This section determines, by r2SCAN calculations in the unnamed code, the strain along [001] under uniaxial stress that brings the minimum direct gap of GeS2 (I-42d) to 3.19 eV within 0.01 eV. The set of permitted settings is restricted to -3, -1.5, 0, +1.5 and +3 %.

Run 1: at 0 %, result 3.15 eV.
Since the result lies below the target and one run fixes no direction, a further run is made at -3 %. It yields 3.20 eV.
The result lies within the tolerance, so the search ends here.
Exact 3.19 eV: about -2.40 %, by interpolation between runs.